**Finding the strain along [110] under uniaxial stress that gives Fe7Co (Im-3m) a chosen volume per atom**

Calculations with MACE-MPA-0, run in MACE, can tell us at which strain along [110] under uniaxial stress the volume per atom of Fe7Co (Im-3m) comes to 11.690 Å³, within a tolerance of 0.007 Å³. Only the following settings can be computed: -3, -2, -1 and 0 %.

At 0 %, the starting point, the result is 11.829 Å³.

With the current result too high, physics offers a clear hint: stretching a crystal usually gives it more volume. Following that hint, the search moves to -1 %, which gives 11.780 Å³.

Drawing a straight line through the two most recent results points to about -2.8 %. We take the closest setting, -3 %, and get 11.692 Å³.

The value now falls within the accepted range around the target, so the search is complete after three runs.

Taken together, the runs described above look like this, listed in the order they were performed.

| strain (%) | volume per atom (Å³) |
|---|---|
| 0 | 11.829 |
| -1 | 11.780 |
| -3 | 11.692 |